Search of crystals of space group C2/m for a specified value of Fermi velocity

The aim is to identify which of 9 crystals of space group C2/m has a Fermi velocity of 12.1 ×10⁵ m/s, within 0.4 ×10⁵ m/s. The Fermi velocity is calculated for one candidate at a time, using PBEsol in SIESTA.

Each candidate is listed below together with its mean atomic mass, which is already known.

| candidate | mean atomic mass (u) |
|---|---|
| CuRu | 82 |
| Mn2PdPt | 103 |
| Ni2PdPt | 105 |
| MgIn2 | 85 |
| TaNbMo2 | 116 |
| Ta2Cl | 132 |
| AgAu3 | 175 |
| BaSb2 | 127 |
| NiPd | 83 |

Earlier results for crystals of space group C2/m show that those with a higher mean atomic mass mostly have a higher Fermi velocity. This relation is used to guide the choice of candidates.

Starting with CuRu, the result obtained is 3.4 ×10⁵ m/s. Since the result falls short of the target, the next candidate should have a higher mean atomic mass. Ta2Cl, at 132 u, is selected and yields 4.4 ×10⁵ m/s. This is too low, so a crystal with a higher mean atomic mass is chosen next: AgAu3, with a mean atomic mass of 175 u. It gives 12.4 ×10⁵ m/s. The value agrees with the target of 12.1 ×10⁵ m/s within the tolerance, so this crystal is the one being looked for.